# A search for transverse speed of sound among crystals of space group R3m

Target: a transverse speed of sound of 3.583 km/s, within 0.080 km/s. Candidates: 11 crystals of space group R3m. Method: PET-OMat-S in UPET, one calculation per candidate. The table below shows each candidate's mean nearest-neighbour distance, as found in earlier calculations.

```
candidate    mean nearest-neighbour distance (Å)
LiMn2NiSb2                                2.5670
Al7As5P2                                  2.4376
MgAlInO4                                  1.9610
Cd3Hg2SeS4                                2.5862
LaCe2Ir9                                  2.7636
ZrHf3CN3                                  2.2675
Zn5TeSeS3                                 2.4067
Al2Ga3As2P3                               2.4061
WSi4C5                                    1.9083
Al5Sb3As2                                 2.5769
Cd2TeS                                    2.6469
```

Earlier results for crystals of space group R3m show that those with a larger mean nearest-neighbour distance mostly have a lower transverse speed of sound, which helps guide the choice.

First up is LiMn2NiSb2, which gives 2.168 km/s. Too low, so the next pick has a smaller mean nearest-neighbour distance. That is ZrHf3CN3, at 2.2675 Å, and it comes out at 3.533 km/s. That matches 3.583 km/s closely enough, so this crystal is the one.